**Matching the Fermi velocity of VC (WC type) to a goal through the biaxial strain in the (0001) plane**

The question here is at which biaxial strain in the (0001) plane the Fermi velocity of VC (WC type) reaches 2.405 ×10⁵ m/s, within 0.010 ×10⁵ m/s. We answer it with LDA calculations in Quantum ESPRESSO. The available settings are limited to -2, -1, 0, +1 and +2 %.

Our first try is at 0 %, which gives 2.523 ×10⁵ m/s.

That is too high, and a single run doesn't tell us which way to go, so a second run is made at +2 %. It gives 2.402 ×10⁵ m/s.

This is close enough to the target, and no further runs are needed.